### Finding the pressure that gives LiInO2 (P4/mmm) a chosen lattice parameter a

rev-vdW-DF2 calculations in Quantum ESPRESSO 7.5 are used to find the pressure at which the lattice parameter a of LiInO2 (P4/mmm) equals 3.74 Å to within 0.01 Å. Runs are available at 0, 5, 10, 15 and 20 GPa and at no other settings.

Starting at 0 GPa, we get a result of 3.78 Å. The value obtained so far is too high. Since pressure usually shortens the lattice parameters, the next run uses 10 GPa, which gives 3.70 Å.

At 5 GPa, the available setting closest to the linear estimate of 5.0 GPa from the last two runs, the result is 3.74 Å. This is within the tolerance, so the search is complete.

For reference, the runs are listed below in the order in which they were made.

| pressure (GPa) | a (Å) |
|---|---|
| 0 | 3.78 |
| 10 | 3.70 |
| 5 | 3.74 |